We search 12 mercury-doped crystals for a substitution energy of 5.65 eV, within 0.20 eV. One candidate is calculated at a time, with PBEsol in VASP 6.6.1. The following table gives the known distance to the site's neighbours of the candidates. All values are from earlier calculations.

```
candidate,crystal structure,defect,mean distance to neighbours (Å)
Ga6Sb5As,Pmm2,"Hg-doped, cell of 24 atoms",2.729
ZnBeSi2As4,I-4,"Hg-doped, cell of 32 atoms",2.555
Al5InSb6,C222,"Hg-doped, cell of 24 atoms",2.773
InAlN2,I-42d,"Hg-doped, cell of 40 atoms",2.226
Ga2CdGeN4,I-4,"Hg-doped, +1.5% biaxial strain in the (001) plane, cell of 32 atoms",2.243
Al2B3P5,Cm,"Hg-doped, cell of 30 atoms",2.430
NaZrAl4,Pm,"Hg-doped, cell of 24 atoms",3.051
GaSb,zinc blende,"Hg-doped, cell of 32 atoms",2.735
GaCuSe2,I-42d,"Hg-doped, cell of 32 atoms",2.645
Sb2Se3,–,"Hg-doped, sheet, cell of 35 atoms",3.188
Ga3InP4,R3m,"Hg-doped, +3% biaxial strain in the (0001) plane, cell of 32 atoms",2.524
InGaZnO4,R3m,"Hg-doped, cell of 28 atoms",2.152
```

The choice follows a trend seen in earlier results for mercury-doped crystals. When the distance to the site's neighbours is larger, the substitution energy is mostly lower.

First we calculate Hg-doped Ga2CdGeN4. The substitution energy is 1.22 eV. Too low. We pick a candidate with a smaller distance to the site's neighbours, Hg-doped InGaZnO4 (2.152 Å). The result is 5.63 eV. The search is complete. This is the crystal it was looking for.